The task is to find the biaxial strain in the (001) plane that brings the volume per atom of CoRu7 (Pmmm) to 13.665 Å³, within 0.020 Å³, using SevenNet-l3i5 in SevenNet. Before guessing, remember that the setting can only be 0, +0.8, +1.6 and +2.4 %, because those are the runs we are able to do.

The first run, at +1.6 %, gives 13.883 Å³. We are too high at this point. The physics helps here: stretching a crystal usually gives it more volume. So we move to 0 %, and that gives 13.669 Å³. That is within the tolerance, so we stop.